### Setting the elastic constant C12 of Li2AuSn (F-43m) through the pressure

The aim here is to find the pressure at which Li2AuSn (F-43m) has an elastic constant C12 of 77.76 GPa, within 4.00 GPa, using PET-OMAD-S calculations in UPET. The workflow supports runs at the following settings only: 0, 4, 8 and 16 GPa.

Starting at 16 GPa gives a value of 131.27 GPa. The first run used a setting at the end of the available range, and its result was too high. Only settings on one side therefore remain, and the next to try is 8 GPa, which gives 95.07 GPa.

Drawing a straight line through the two most recent points suggests about 4.2 GPa. The closest setting that can be used is 4 GPa, yielding 76.40 GPa. The result is close enough to 77.76 GPa, and the search stops here after three runs.